### Surface energy of ZnS (zinc blende) as a function of thickness of a film with (110) faces

For ZnS (zinc blende), we look for the thickness of a film with (110) faces at which the surface energy equals 0.522 J/m² within a tolerance of 0.003 J/m². The answer is found by running PBEsol calculations in Quantum ESPRESSO at several settings. Runs can be carried out at 3.8, 7.6, 11.4 and 15.1 Å and at no other settings.

Starting at 11.4 Å, the value obtained is 0.529 J/m².

This is too high, and a single run does not show which way to move, so a second run is made at 3.8 Å, which gives 0.430 J/m².

With the target enclosed by the runs at 3.8 Å and 11.4 Å, the search continues at 7.6 Å, a setting between them, where the result is 0.522 J/m².

The run at 7.6 Å gives 0.522 J/m², which meets the target of 0.522 J/m². In all, three runs were needed.